The aim is to find the share of Se replaced by S that brings the lattice parameter a of MgSe (rock salt) to 5.36 Å, within 0.01 Å. Each run is an AM05 calculation in SIESTA. For reference, the available settings are 0, 25, 50 and 100 %, and no others.

We begin at 0 %, which gives 5.49 Å.

A value above the target at the outermost setting leaves settings on one side only. The next, 50 %, yields 5.36 Å. The value is now close enough to 5.36 Å, and the search ends after two runs.